# GaSe (single layer): minimum direct gap against biaxial strain in its plane

The workflow varies the biaxial strain in its plane for GaSe (single layer). It stops when the calculated minimum direct gap is within 0.05 eV of 3.10 eV. All runs use HSE06@PBE in GPAW 26.7.0. The structures used here come from a prior relaxation with PBEsol. Only the settings -1.2, 0, +1.2 and +2.4 % are available for runs.

A first calculation is made at -1.2 %. It returns 3.41 eV. With 0 %, the second run gives 3.09 eV. It is chosen because the first run, made at the end of the range, gave a value that is too high. Only one side of the range was left to search. This meets the tolerance. The workflow ends the search.